I looked for the pressure at which the density of Rh (fcc) comes to 13.23 g/cm³, within 0.03 g/cm³, using PBEsol in the unnamed code. We can only run the calculations at 0, 5, 10 and 15 GPa.

Run one, at 0 GPa: 12.65 g/cm³.

The value so far is too low. Since pressure raises the density, the next run was 10 GPa, which gave 13.05 g/cm³.

Drawing a straight line through the last two results puts the target near 14.5 GPa. I ran the nearest setting, 15 GPa, and got 13.24 g/cm³.

The result is within the tolerance. The search is finished after three runs.